Using rev-vdW-DF2 in Quantum ESPRESSO, we look for the pressure at which the minimum direct gap of GaBN2 (Aem2) equals 3.307 eV to within 0.001 eV. Only the settings 0, 1, 2 and 4 GPa can be computed, and the search is restricted to these values.

At 0 GPa, the first calculation gives 3.171 eV. Because the first run already sat at the end of the range and came out too low, every remaining setting lies on one side of it. We therefore continued with 1 GPa and obtained 3.240 eV. Drawing a straight line through the last two results, we expect the target at about 2.0 GPa. The nearest setting we can use is 2 GPa, and it gives 3.307 eV. Since this is within the tolerance, we stop here.